The aim was to find the thickness of a film with (11-20) faces at which the mean nearest-neighbour distance of MgZnTe2 (P3m1) reached 2.6706 Å, within 0.0008 Å. This was determined by calculations with PBE in VASP 6.6.1. Calculations could be carried out only at 6.7, 8.9, 11.2 and 13.4 Å.

The first run, at 11.2 Å, gave 2.6817 Å. The result exceeded the target, but one run alone did not indicate the direction. A second run at 6.7 Å gave 2.6687 Å. With the target between the values found at 6.7 Å and 11.2 Å, a run at 8.9 Å, within that range, followed and gave 2.6707 Å. This lay within the tolerance, and no further settings were tried.